Screening crystals of four elements by band gap

Which of 11 crystals of four elements comes to a band gap of 2.70 eV, within 0.10 eV, is found by calculating the candidates one after another with LDA in SIESTA 5.4.2. Before these calculations, each structure was relaxed with another method, PBEsol.

The following table shows the mean atomic mass of each candidate, a property available before the search begins.

```
candidate    structure  mean atomic mass (u)
Y2TaNbO8            P1                    48
YSc2Ga2N5         R-3m                    39
HfRuSn2O6         I4/m                    61
TiTaAl3Co3        Pmm2                    61
TiTaNb2N4         R-3m                    59
TaNbVN3           P3m1                    61
Al2GaBAs4        P-42m                    54
Ga2SiGeO7           Cm                    32
HfSi4PbN8          R3m                    44
MnFe2Pd4Pt5       Pmm2                   131
SrTi2SnO6       P4/mmm                    40
```

Among crystals of four elements, a higher mean atomic mass has mostly gone together with a smaller band gap in earlier results, and the search makes use of this. The calculation for TaNbVN3, the first candidate, gives 0.00 eV. To bring the value up toward the target, we take Ga2SiGeO7, with a lower mean atomic mass of 32 u. Its result is 2.62 eV. The value now falls within the accepted range around the target, so this is the crystal the search was after.